The question considered here is which of 9 crystals of space group I-42d reaches a formation energy of −0.655 eV/atom to within 0.030 eV/atom. Calculations in GPAW with PBE+D3(BJ) address it, candidate by candidate.

The following table lists the volume per atom of the candidates, taken from earlier calculations.

| candidate | volume per atom (Å³) |
|---|---|
| AlCuS2 | 18.2 |
| CdSiAs2 | 23.8 |
| SnS2 | 26.3 |
| CdGeAs2 | 25.2 |
| SiS2 | 21.3 |
| NaS2 | 21.4 |
| GaCuS2 | 18.8 |
| GeS2 | 23.0 |
| CdSnAs2 | 28.1 |

Earlier results for crystals of space group I-42d show that those with a larger volume per atom mostly also have a higher formation energy. This tendency guides the choice of candidates here. The calculation for CdSiAs2, taken first, gives −0.074 eV/atom. Since the result exceeds the target, the next candidate is chosen with a smaller volume per atom. This is AlCuS2, with a volume per atom of 18.2 Å³, and its calculation yields −0.878 eV/atom. A linear estimate from the last two results puts the target near a volume per atom of 19.8 Å³. The closest remaining candidate is GaCuS2 (18.8 Å³), which yields −0.652 eV/atom. As this value is within the tolerance of the target, the search is concluded, and this crystal is the one sought.